**Target mean nearest-neighbour distance among crystals that contain platinum**

Among 14 crystals that contain platinum, we look for one with a mean nearest-neighbour distance of 1.9869 Å within 0.0200 Å. The mean nearest-neighbour distance is calculated for one candidate at a time with PBE in the unnamed plane-wave code.

For all candidates, the mean atomic mass is known in advance, as listed below.

| candidate | structure | mean atomic mass (u) |
|---|---|---|
| Mg2Cd4PdPt | Pmm2 | 100.0 |
| Na2PtC2 | P-3m1 | 53.0 |
| Cu5Pt3 | P-6m2 | 112.9 |
| Ni3Pd2PtIr2Si4 | Pm | 90.1 |
| Pt8PI | P-4 | 171.9 |
| Cu5Pt | C2/m | 85.5 |
| NiPtW2 | C2/m | 155.4 |
| CoPtSiGe | Pm | 88.7 |
| Sr4Au3PtAs4 | P6_3/mmc | 119.7 |
| ScPt | CsCl type | 120.0 |
| Fe2Pd3Pt3 | Fmm2 | 127.0 |
| Al3Ga3CoNiPt2 | Pm | 79.8 |
| GaPt | P2_13 | 132.4 |
| Cs4PtRuF12 | P-3m1 | 58.7 |

Earlier results for crystals that contain platinum show that those with a higher mean atomic mass mostly have a larger mean nearest-neighbour distance. This guides the choice among the candidates. For Mg2Cd4PdPt, the first candidate, the mean nearest-neighbour distance is 2.8615 Å. The value lies above the target. The next choice is Na2PtC2, with a lower mean atomic mass of 53.0 u. It gives 1.9812 Å. This crystal meets the target within the tolerance. The search is complete.